Biaxial strain in the (100) plane as a means of setting the strain normal to the plane of BiO2 (C2/c)

This entry records the search for the biaxial strain in the (100) plane at which the strain normal to the plane of BiO2 (C2/c) reaches −1.27 %, within 0.20 %. Each run is an r2SCAN calculation performed in VASP. Calculations are available only at the following settings: -3, -1.5, +1.5 and +3 %.

At +1.5 %, the initial calculation yields −0.77 %.

So far the result is too high. It is known that a crystal that is stretched in a plane usually gets thinner across it. The search therefore moves to +3 %, which yields −1.25 %. This value meets the target of −1.27 % within the tolerance, which concludes the search.